**TiSi (Pnma): setting the density of states near the Fermi level by thickness of a film with (001) faces**

At which thickness of a film with (001) faces does the density of states near the Fermi level of TiSi (Pnma) reach 1.055 states/eV per atom, within 0.020 states/eV per atom? Calculations with PBE in SIESTA answer this. Runs are possible only at 5, 7.5, 10 and 12.5 Å.

Starting at 10 Å yields 0.859 states/eV per atom. That is too low, and one run does not show which way to go, so a second run follows at 5 Å. It gives 1.241 states/eV per atom. The target lies between the results at 5 Å and 10 Å, so 7.5 Å is next. It gives 1.047 states/eV per atom. The target of 1.055 states/eV per atom is met within the tolerance, and the search is complete after three runs.